**Screening crystals that contain tantalum for a target density**

Which of 10 crystals that contain tantalum has a density of 9.927 g/cm³, within 0.300 g/cm³? The density is calculated with PBE in CP2K, one candidate at a time. Already available for all candidates is the mean atomic mass:

| candidate | structure | mean atomic mass (u) |
|---|---|---|
| LaTaPb2O6 | Pmm2 | 83 |
| TiTa2Ru3 | P4/mmm | 119 |
| Ta2W3C2N3 | P3m1 | 98 |
| Li2TaVO6 | R3 | 34 |
| TaIrO4 | Cmmm | 73 |
| LuTaSi2O8 | I-4m2 | 45 |
| Ca2TaInO6 | P4/mmm | 47 |
| TaCr2MoCN3 | P3m1 | 54 |
| Ta2SeS | P-6m2 | 118 |
| Ti2Ta2CN | Cmmm | 81 |

The choice is guided by earlier results for crystals that contain tantalum: where the mean atomic mass is higher, the density is mostly higher as well.

Calculated first, LuTaSi2O8 has a density of 6.769 g/cm³. That is too low, so a crystal with a higher mean atomic mass is next: Ti2Ta2CN, at 81 u. It gives 10.100 g/cm³. The match to 9.927 g/cm³ identifies this crystal as the one sought. Two runs were made in all.